The aim is to find the biaxial strain in the (0001) plane at which the band gap of AlInO3 (P6_3/mmc) reaches 2.11 eV, within 0.01 eV. Calculations with PBEsol in SIESTA 5.4.2 are used to answer this. Calculations are available only at -0.5, 0, +0.5 and +1 %, so the question can be answered only for these settings.

At -0.5 %, the initial calculation yields 2.17 eV. Because the opening run at the extreme end of the range already produced a value above the target, the search could move in one direction only. At +0.5 % the result was 2.07 eV.

A linear estimate based on the last two results gives about +0.10 %. At 0 %, the nearest available setting, the value is 2.12 eV. Since the target of 2.11 eV is met within the tolerance, the search stops here.

Listed in the table that follows are all of the runs discussed above, from first to last.

\begin{tabular}{lr}
\hline
strain (\%) & band gap (eV) \\
\hline
-0.5 & 2.17 \\
0.5 & 2.07 \\
0 & 2.12 \\
\hline
\end{tabular}